The goal is a density of 4.210 g/cm³ for Si7Ge3C4 (R3m), give or take 0.010 g/cm³. The question is what pressure gets there. We use LDA calculations in CP2K to find out. Runs were possible at a fixed set of settings only. These were 0, 1.5, 3 and 6 GPa.

The search begins at 0 GPa, with a result of 4.009 g/cm³. The search tries 3 GPa next and gets 4.116 g/cm³. The reason for this choice is simple. The value was too low, and pressure raises the density.

Draw a straight line through the last two points. It reaches the target near 5.6 GPa. At 6 GPa, the nearest option, the result is 4.214 g/cm³. This is close enough to the target of 4.210 g/cm³. The search stops after three runs.